Which of 9 crystals with the Heusler structure has a lattice parameter a of 6.2981 Å, within 0.0400 Å? Candidates are calculated one after another with PBE in VASP 6.6.1.

For every candidate the mean atomic mass is already available:

```
candidate  mean atomic mass (u)
NbAlFe2                    57.9
ScZr2Al                    63.6
LiAg2Sb                    86.1
LiAl2Ir                    63.3
CdFeCo2                    71.5
MnAg2Sn                    97.3
Eu2InHg                   154.8
CoAg2Ru                    93.9
MnRh2Sn                    94.9
```

For crystals with the Heusler structure, earlier results show that the lattice parameter a is mostly larger where the mean atomic mass is higher. This rule guides which candidate comes next.

LiAl2Ir comes first. Its lattice parameter a is 6.0400 Å. The value is below the target. A candidate with a higher mean atomic mass, CdFeCo2 at 71.5 u, gives 5.9664 Å. With CdFeCo2, the result moves the wrong way, which shows that mean atomic mass alone does not decide the outcome. Since the result falls short of the target, CoAg2Ru follows, its mean atomic mass being higher at 93.9 u. The result is 6.2745 Å. The search ends here, since this crystal meets the target of 6.2981 Å.